# Finding a crystal with a given longitudinal speed of sound among crystals of space group P-3m1

Here we search for a longitudinal speed of sound of 8.1 km/s, within 0.1 km/s, among 9 crystals of space group P-3m1. Candidates are calculated one at a time with PBEsol in VASP 6.6.1. The table below lists the mean atomic mass of each candidate, which is already known.

```
candidate  mean atomic mass (u)
Ta2Mo                       153
ZrNbC2                       52
MgZn2Se3                     65
AlGa2InO6                    38
YIn5N6                       62
NiPd                         83
Al3Cu2                       42
SrAl2C2                      33
ScAl2InO6                    31
```

Earlier results for crystals of space group P-3m1 show that those with a higher mean atomic mass mostly have a lower longitudinal speed of sound. We use this to guide the choice.

For ZrNbC2, our first candidate, the calculation gives 7.9 km/s. The result is below the target. We therefore pick a crystal with a lower mean atomic mass, Al3Cu2 (42 u), and get 6.1 km/s. With Al3Cu2, the result moved the wrong way. The rule of thumb does not always hold, so other things besides the mean atomic mass matter. The search continues. Since we are below the target, we move to a lower mean atomic mass and try ScAl2InO6, with a mean atomic mass of 31 u. This gives 8.3 km/s. The last two results, joined by a straight line, point to a mean atomic mass of about 32 u. Among those left, SrAl2C2 is closest at 33 u. It gives 8.1 km/s. That meets the target of 8.1 km/s within the tolerance, so this is the crystal we wanted.